Here the search runs over 13 crystals of space group Im-3m. The aim is a maximum zone-centre phonon frequency without LO shift of 124.71 cm⁻¹, within 7.00 cm⁻¹, and each candidate is calculated separately with PET-MAD-S 1.6 in UPET.

Earlier calculations give the bulk modulus of every candidate. These values are collected in the following table.

```
candidate  bulk modulus (GPa)
Nb3W5                   184.8
Cs4ZnCl6                 13.2
Lu3ScAg4                 72.1
Cs3RbBr4                 13.8
ZrV3Rh12                231.0
TiV3Rh12                232.9
V3W5                    213.6
Cs3RbCl4                 17.2
Cs3RbF4                  31.4
Ta3W5                   197.0
Ti3W5                   207.5
NbV3Rh12                238.1
Cs3RbI4                  12.2
```

Among crystals of space group Im-3m, a higher bulk modulus has mostly gone together with a higher maximum zone-centre phonon frequency without LO shift in earlier results, and the search makes use of this.

Starting with Ta3W5, we find a maximum zone-centre phonon frequency without LO shift of 181.40 cm⁻¹.

To bring the value down, we move to a lower bulk modulus and take Nb3W5, at 184.8 GPa. The calculation gives 223.31 cm⁻¹.

With Nb3W5 the value moved the wrong way. The bulk modulus guides the search, but it does not decide everything, and we carry on. To bring the value down, we move to a lower bulk modulus and take Cs3RbF4, at 31.4 GPa. The calculation gives 152.46 cm⁻¹.

Too high. Following the rule of thumb, we choose Cs3RbI4, whose bulk modulus of 12.2 GPa is lower, and find 74.32 cm⁻¹.

A straight line through the last two results puts the target at a bulk modulus of about 24.6 GPa. Of the remaining candidates, Cs3RbCl4 comes nearest, at 17.2 GPa, and it gives 127.89 cm⁻¹.

This crystal satisfies the search, which ends here after five runs.